This search looks among 12 crystals of four elements for one whose maximum zone-centre phonon frequency without LO shift is 333 cm⁻¹ within 20 cm⁻¹, calculating candidates one by one with SevenNet-l3i5+D3(BJ) in SevenNet 0.13.0. The mean nearest-neighbour distance of each candidate is known from earlier calculations and is listed in the following table.

| candidate | structure | mean nearest-neighbour distance (Å) |
|---|---|---|
| LaYTa2O8 | P2 | 2.0008 |
| Hf2PS2Cl | Pm | 2.5215 |
| Na2TaNbO6 | P4mm | 2.0741 |
| Li2CdGeSe4 | I-42m | 2.4404 |
| KNaI2O8 | R-3m | 1.9267 |
| GaInSbP | Pmm2 | 2.5168 |
| BeCd3Te2Se2 | P3m1 | 2.5770 |
| TiZn2PbO6 | R3 | 1.9754 |
| NaLaSn2O6 | P4/mmm | 2.1825 |
| HfZn2GeO6 | R3 | 1.9494 |
| Ga3In5Te3Se5 | Cm | 2.6139 |
| Zn3CdHg2O6 | Cm | 2.0553 |

For crystals of four elements, earlier results indicate that the maximum zone-centre phonon frequency without LO shift is mostly lower where the mean nearest-neighbour distance is larger, and the search made use of this. We begin with Zn3CdHg2O6, which gives 531 cm⁻¹. This is too high, so a crystal with a larger mean nearest-neighbour distance comes next: Li2CdGeSe4, whose mean nearest-neighbour distance is 2.4404 Å. It gives 371 cm⁻¹. A straight line through the last two results puts the target at a mean nearest-neighbour distance of about 2.5319 Å. Of the remaining candidates, Hf2PS2Cl comes closest (2.5215 Å), and it gives 343 cm⁻¹. The search ends with Hf2PS2Cl, whose result of 343 cm⁻¹ meets the target of 333 cm⁻¹, after three runs.